For Hf3TiS8 (single layer), we look for the biaxial strain in its plane at which the ionisation energy comes to 6.24 eV, allowing a deviation of 0.02 eV. Each run uses PBE in GPAW. Structural relaxation was not part of these runs: it had been done before with PBEsol. Calculations are available only at the following settings: -2, -1, 0, +1 and +2 %.

The first run, at 0 %, gives 6.14 eV.

One run cannot show whether to increase or decrease the setting, and the value is too low. At -1 % we obtain 6.05 eV.

Drawing a straight line through the last two points gives an estimate of about +1.1 %. We run the nearest setting, +1 %, and get 6.23 eV.

With this result inside the tolerance, the search ends after three runs.